We search among 12 crystals that contain lutetium for a crystal with a band gap of 3.62 eV, within 0.10 eV. We calculate the band gap for one candidate at a time with PBE in FLEUR. We relax all crystal structures with PBEsol before these calculations.

The candidates and their known mean atomic mass are as follows.

```
candidate    structure  mean atomic mass (u)
LuFe2      cubic Laves                    96
LuCo2      cubic Laves                    98
LuSe         rock salt                   127
BaLuIO2           Cmcm                    94
RbLuS2            R-3m                    81
LuS           wurtzite                   104
LuGa2BiO6       P4/mmm                    62
LuTeF             R-3m                   107
LuScO3            P3m1                    54
LuTlTe2         I4/mcm                   159
LuMn6Sn6        P6/mmm                    94
LuGaAsP           Pmm2                    88
```

The choice of candidates follows a trend seen in earlier results for crystals that contain lutetium. In these, a higher mean atomic mass usually comes with a smaller band gap.

Our first calculation, for BaLuIO2, gives 2.79 eV. The result lies below the target, which points to RbLuS2 with its lower mean atomic mass of 81 u. It yields 2.21 eV. The rule of thumb fails for RbLuS2, whose result lies further from the target. The mean atomic mass alone thus does not determine the result, and we continue. To bring the value up, we move to LuScO3, which has a lower mean atomic mass (54 u). Its result is 3.60 eV. This crystal is therefore the one we look for, and the search ends.